We want the strain along [111] under uniaxial stress at which Sn (diamond) has a volume per atom of 34.709 Å³, to within 0.030 Å³, and we find it with PBEsol calculations in the unnamed plane-wave code. The choice is limited to the settings that can actually be calculated, namely -2, -1, 0, +1 and +2 %.

A first calculation at 0 % yields 34.977 Å³. With the current value too high, we can use a simple physical fact. Stretching a crystal usually gives it more volume. Following this, the search moves to -1 % and obtains 34.813 Å³. The last two runs, joined by a straight line, reach the target at roughly -1.6 %. So the next run is at -2 %, the nearest setting available, giving 34.640 Å³. Neither -2 % nor -1 % works. These neighbouring settings give results on either side of the target of 34.709 Å³, but both fall outside the tolerance. The best we can do is -2 %, which gives 34.640 Å³, while a straight line between the two results crosses the target at about -1.6 %.